# Finding the strain along [111] under uniaxial stress at which Sc3SnB (Pm-3m) reaches a target uniaxial stress

At what strain along [111] under uniaxial stress does Sc3SnB (Pm-3m) reach a uniaxial stress of -3.0 GPa, within 0.3 GPa? Calculations with PBE in VASP can answer that, as follows. Only the following settings can be run: -2, -1, +1 and +2 %.

I started at +1 %, which gives 1.4 GPa.

The value so far is too high. Since more stretching needs more tensile stress, the next setting to try is -2 %, which gives -3.0 GPa. At -2 % the result, -3.0 GPa, is close enough to -3.0 GPa, so the search ends after two runs.